## Adjustment of share of Zr replaced by Hf to obtain a given formation energy in La4Zr3O12 (R-3)

This section determines the share of Zr replaced by Hf at which the formation energy of La4Zr3O12 (R-3) reaches −3.6347 eV/atom, within 0.0060 eV/atom. The question is answered by calculations with MACE-MPA-0 in MACE 0.3.16. The set of permitted settings comprises 0, 33.3, 66.7 and 100 % and nothing beyond these.

The first run, at 66.7 %, gives −3.6515 eV/atom. The result lies below the target. Since one run alone does not show which way to go, a further calculation follows at 33.3 %. It yields −3.6198 eV/atom. Between the neighbouring settings 33.3 % and 66.7 % the computed value passes through the target of −3.6347 eV/atom, but neither calculation comes within the tolerance. The best available result is that of 33.3 %, at −3.6198 eV/atom, while a linear estimate between the two places the target near 49 %.